Which of 11 crystals that contain carbon has a mean nearest-neighbour distance of 2.0246 Å, give or take 0.0100 Å? To answer this, we calculate the mean nearest-neighbour distance of one candidate after another, using LDA in SIESTA 5.4.2. The following table shows the known mean atomic mass of all candidates.

```
candidate	structure	mean atomic mass (u)
RuWCN	P6_3mc	78
Si2GeC2	R3m	31
Sc2SeC	R3m	45
V3W2C5	I-4m2	58
Hf2NbMoC4	Cmm2	74
TiSnPbC	P3m1	96
CsAlC2O6	R-3	28
Co2C	Pnnm	43
TaNbCN	C2	75
Ta3Ge2Pb3C4	P3m1	113
TaNb3C4	Pm-3m	63
```

Among crystals that contain carbon, earlier results show that the mean nearest-neighbour distance is mostly larger when the mean atomic mass is higher, which gives us a sensible order in which to test the candidates.

The first candidate is Co2C, and the calculation gives 1.8670 Å. Too low. A crystal with a higher mean atomic mass should bring us closer, so we try TaNb3C4 with 63 u, which gives 2.2132 Å. A straight line through the last two results puts the target at a mean atomic mass of about 52 u. Nearest remaining: V3W2C5 (58 u), which gives 1.9537 Å. At this point the search comes to an end without finding the crystal it was meant to find. What we have learned so far, together with the guiding rule, narrows the expected mean atomic mass to the range from 58 u to 63 u, but no candidate left untried has a value in that range. Of all the crystals computed, V3W2C5 came closest, with 1.9537 Å.